To find the thickness of a film with (001) faces at which Hg (bcc) has a band gap of 0.840 eV (within 0.070 eV), calculations were run with PBE using CP2K. Within this data set, results can only be looked up at 3.8, 5.7, 7.6 and 9.4 Å.

A first run is made at 5.7 Å. It gives 1.529 eV. The value is above the target, and a single run does not show the direction to take. A second run at 7.6 Å gives 1.267 eV. Moving further in the same direction, the run at 9.4 Å gives 0.803 eV. The result is within the tolerance, so the search stops here.